Among 14 crystals that contain germanium, we seek one whose effective hole mass is 0.140 mₑ, to within 0.030 mₑ. Runs in GPAW with local orbitals with LDA give the effective hole mass candidate by candidate. These calculations use structures relaxed earlier with rev-vdW-DF2.

Each candidate already has a calculated band gap. The values are these:

| candidate | structure | band gap (eV) |
|---|---|---|
| MgGeO2 | Pnma | 1.18 |
| GeSnS2 | P2_1/m | 0.75 |
| Sc2Ge2Se5 | P-3m1 | 0.76 |
| Ge8Te2Se5S | Pm | 0.44 |
| Ge8Se7S | Pm | 0.68 |
| Sc2Ge2S5 | P-3m1 | 0.90 |
| Ge2BiSbTe5 | P3m1 | 0.39 |
| Ge2Sn2TeSeS2 | Pm | 0.40 |
| GeS | Cmcm | 0.37 |
| GeBi4Te7 | P-3m1 | 0.40 |
| Ge4TeSe3 | Cmc2_1 | 0.45 |
| Ge5Sn3Se5S3 | Pm | 0.60 |
| YGe2SbSe5 | P3m1 | 0.66 |
| Ge3SnSe4 | Pm | 0.55 |

In crystals that contain germanium, a larger band gap usually comes with a larger effective hole mass, according to earlier results. The search relies on this. We start with Sc2Ge2Se5. Its effective hole mass comes out as 0.768 mₑ. Since the value is too high, we choose GeS, whose band gap is smaller at 0.37 eV. Its result is 0.124 mₑ. That is within the tolerance, so this crystal is the one sought. The search stops here.